# Biaxial strain in the (110) plane and the volume per atom of Al5CuWMo (P4/mmm)

The task is to locate the biaxial strain in the (110) plane for which the volume per atom of Al5CuWMo (P4/mmm) equals 14.38 Å³, with a tolerance of 0.08 Å³. All runs use PBE in VASP 6.6.1. Because the runs were restricted to -3, -1.5, 0, +1.5 and +3 %, intermediate settings are not considered here.

For the first run, at +3 %, the value obtained is 15.58 Å³.

Given that stretching a crystal usually gives it more volume, and that the present value is too high, the setting +1.5 % follows. Its result is 15.18 Å³.

According to a linear estimate from the last two runs, the target lies at about -1.5 %. A run at the nearest available setting, -1.5 %, gives 14.42 Å³.

In total three runs were needed, as this result falls within the tolerance.